This memo reports a search for the biaxial strain in the (0001) plane at which Zn3TeSeS (P3m1) has a volume per atom of 24.60 Å³, to within 0.05 Å³. All runs use PBE in VASP. Only the following settings can be checked: -1.5, -0.75, 0, +0.75 and +1.5 %.

Starting at 0 % yields 24.33 Å³. So far the value is too low, and stretching a crystal usually gives it more volume. On that basis +0.75 % is next. Outcome: 24.58 Å³. Since this is within tolerance, the search ends after two runs.